## Search over biaxial strain in the (100) plane for a given volume per atom of HfGe2N4 (Cc)

The aim is to find the biaxial strain in the (100) plane at which the volume per atom of HfGe2N4 (Cc) reaches 12.378 Å³, within 0.010 Å³. This is determined from SevenNet-0 calculations in SevenNet 0.13.0. The available settings are limited to 0, +0.5, +1 and +1.5 %.

A first run at +0.5 % yields 12.202 Å³. The value so far is too low. Since stretching a crystal usually gives it more volume, the next setting is +1 %, which gives 12.286 Å³. The linear estimate from the last two runs is about +1.55 %. The closest setting that can be run is +1.5 %, and it gives 12.372 Å³. The value falls inside the tolerance, which ends the search.